### Selecting from crystals that contain vanadium by elastic constant C11

Which of 9 crystals that contain vanadium has an elastic constant C11 of 479.5 GPa, within 9.0 GPa? We calculate the elastic constant C11 one candidate at a time with HSE06 in the unnamed plane-wave code. Earlier calculations give the formation energy of each candidate, listed below.

| candidate | structure | formation energy (eV/atom) |
|---|---|---|
| VRh3 | Cu3Au type | −0.5017 |
| NbVMo2 | F-43m | −0.0790 |
| VMo | CsCl type | −0.1458 |
| Ti3VC4 | I4/mmm | −0.9100 |
| VMoSi2C4 | P3m1 | 0.0615 |
| V2Co | I4/mcm | 0.1294 |
| Zr2VC3 | P-3m1 | −0.7641 |
| Ti2VC3 | P-3m1 | −0.8877 |
| HfV3C4 | Pm-3m | −0.5067 |

We are guided by a trend from earlier results for crystals that contain vanadium: a higher formation energy mostly comes with a lower elastic constant C11.

Starting with VMo, we obtain an elastic constant C11 of 415.7 GPa. The value is too low, and VRh3, having a lower formation energy of −0.5017 eV/atom, is therefore examined. It gives 475.7 GPa. That matches the target of 479.5 GPa, so this is the crystal sought.